Finding the biaxial strain in the (10-10) plane that gives BaZrN2 (R-3m) a chosen volume per atom

We want the biaxial strain in the (10-10) plane at which BaZrN2 (R-3m) has a volume per atom of 16.28 Å³. A deviation of up to 0.04 Å³ is acceptable. The calculations use r2SCAN in VASP 6.6.1. Only the settings -1.6, -0.8, 0, +0.8 and +1.6 % are open to us.

The starting point is +0.8 %. There the value is 16.11 Å³. So far the value is too low. We know that stretching a crystal usually gives it more volume. The search therefore moves to +1.6 %. The result is 16.30 Å³. This meets the target within the tolerance. The search took two runs. An interpolation between runs places exactly 16.28 Å³ at about +1.516 %.